For Al2O3 (R-3c), we seek the strain along [11-20] under uniaxial stress at which the minimum direct gap equals 7.176 eV within 0.010 eV, using SCAN+rVV10 calculations in VASP 6.6.1. These calculations start from structures that had already been relaxed with HSE06. For reference, the available settings are -0.8, 0, +0.8 and +1.6 %, and no others.

The first run, at 0 %, gives 7.115 eV.

The value is below the target, and a single run cannot tell the direction, so we try +1.6 % next. The result is 6.922 eV.

A linear estimate from the last two runs puts the target near −0.51 %. The closest setting that can be used is −0.8 %, and it gives 7.179 eV.

The value is now close enough to 7.176 eV, and the search ends after three runs.